## Screening of crystals that contain fluorine for a target volume per atom

The search concerned 10 crystals that contain fluorine. A volume per atom of 17.27 Å³, with a tolerance of 0.20 Å³, was to be found, and the candidates were calculated one at a time at the PBE level with Quantum ESPRESSO 7.5.

The mean atomic mass was available for every candidate in advance and is tabulated below.

| candidate | structure | mean atomic mass (u) |
|---|---|---|
| KAgSiF6 | F-43m | 32.1 |
| CsNbF6 | R-3 | 42.5 |
| HfCrF6 | Fm-3m | 43.1 |
| Ba2MgF6 | P-3m1 | 45.9 |
| CsLiCuF4 | P4/mmm | 39.9 |
| Cs2NiAuF6 | Fm-3m | 63.5 |
| Na3TiF8 | Cmcm | 22.4 |
| Ba3PbF8 | Pm-3m | 64.3 |
| K2NaScF6 | P4/mmm | 26.0 |
| BaClF | P4/nmm | 63.9 |

The selection is guided by earlier results for crystals that contain fluorine, in which a higher mean atomic mass mostly went with a larger volume per atom.

The first candidate was K2NaScF6, for which a volume per atom of 16.10 Å³ was obtained. A result below the target was obtained, so KAgSiF6 was selected, having a higher mean atomic mass of 32.1 u. The calculation gave 16.34 Å³. The value falls short of the target. Accordingly, CsLiCuF4, whose mean atomic mass is higher at 39.9 u, was calculated next and yielded 16.70 Å³. Since the last result was too low, a candidate with a higher mean atomic mass was taken. For HfCrF6 (43.1 u), 17.42 Å³ was obtained. This crystal meets the tolerance and is recorded as the result of the search, which required four runs.